**Search of crystals of space group C2 for a wanted effective hole mass**

A crystal with an effective hole mass of 3.7 mₑ, within 0.1 mₑ, was sought among 13 crystals of space group C2. The effective hole mass was calculated for one candidate after another with PBEsol in VASP 6.6.1. The minimum direct gap of each candidate is known from earlier calculations and is listed below.

```
candidate	minimum direct gap (eV)
LiScAs2O7	3.6
Ta3NbN4	0.7
CaAlInTe2S2	2.2
PtSn3Se2S6	0.8
Cs2Ag2SiGeO6	1.6
TaNbAg2O6	1.5
Nb2ZnCdS7	0.7
Y3Sc3Ta2O14	3.6
Zr3Ge3N8	1.5
ScAl2In3N6	2.0
TiSnO4	2.3
Sc2In2P3F3	0.4
Zn2Cd2Te3Se	0.8
```

For crystals of space group C2, a larger minimum direct gap has been found in earlier results to go mostly with a larger effective hole mass. The choice was guided by this.

A value of 0.9 mₑ was obtained for PtSn3Se2S6, the first candidate.

To bring the result up, LiScAs2O7 was taken next, as its minimum direct gap of 3.6 eV is larger. It gave 3.7 mₑ.

With this value the target of 3.7 mₑ is reached within the tolerance, and this crystal was taken as the answer after two runs.